Finding the biaxial strain in the (0001) plane for a target density in Li2TiWF12 (R-3m)

The goal is a density of 3.276 g/cm³ for Li2TiWF12 (R-3m), within 0.010 g/cm³. The setting varied is the biaxial strain in the (0001) plane. Calculations use PET-MAD-S 1.6+D3(BJ) in UPET 0.3.1. Runs are possible only at the following settings: -3, -1.5, 0, +1.5 and +3 %.

Run one uses 0 %. It yields 3.212 g/cm³. The current value is too low. It is known that stretching a crystal usually lowers its density. The search therefore moves to -1.5 %, which gives 3.275 g/cm³. This value lies within the tolerance. The search is complete after two runs.